**Finding a crystal with a wanted electron affinity among films with (11-20) faces that contain arsenic**

Using LDA in VASP, we calculate the electron affinity of 12 films with (11-20) faces that contain arsenic one at a time until we find one at 5.277 eV, within 0.050 eV. Previous calculations supply the band gap of each candidate. They are summarised in the following table.

```json
[
  {"candidate": "Ga3AsP2(11-20)", "crystal structure": "P3m1", "film": "5.8 Å", "band gap (eV)": 0.166},
  {"candidate": "GaAlAs2(11-20)", "crystal structure": "R3m", "film": "4.0 Å", "band gap (eV)": 1.619},
  {"candidate": "GaInSbAs(11-20)", "crystal structure": "R3m", "film": "4.3 Å", "band gap (eV)": 1.291},
  {"candidate": "ZnSiAsP(11-20)", "crystal structure": "R3m", "film": "7.7 Å", "band gap (eV)": 0.483},
  {"candidate": "Al2AsP(11-20)", "crystal structure": "P3m1", "film": "5.9 Å", "band gap (eV)": 1.040},
  {"candidate": "Ga5AsP2N2(11-20)", "crystal structure": "R3m", "film": "7.2 Å", "band gap (eV)": 0.997},
  {"candidate": "AlIn4As2P3(11-20)", "crystal structure": "R3m", "film": "6.2 Å", "band gap (eV)": 0.437},
  {"candidate": "CaBe2As2(11-20)", "crystal structure": "P-3m1", "film": "5.7 Å", "band gap (eV)": 0.680},
  {"candidate": "GaAl3As4(11-20)", "crystal structure": "R3m", "film": "6.0 Å", "band gap (eV)": 0.197},
  {"candidate": "B3SbAsP(11-20)", "crystal structure": "P3m1", "film": "3.4 Å", "band gap (eV)": 1.198},
  {"candidate": "Ga3SbAsP(11-20)", "crystal structure": "P3m1", "film": "4.0 Å", "band gap (eV)": 1.414},
  {"candidate": "Ga2In2As3P(11-20)", "crystal structure": "R3m", "film": "4.1 Å", "band gap (eV)": 1.535}
]
```

A useful guide comes from earlier results for films with (11-20) faces that contain arsenic: where the band gap is larger, the electron affinity is mostly smaller.

We started with Ga2In2As3P(11-20), which gives 3.911 eV. The target lies higher, so we went to a crystal with a smaller band gap: GaAl3As4(11-20), at 0.197 eV, which gives 5.255 eV. That matches the target of 5.277 eV within the tolerance, and the search ends after two runs.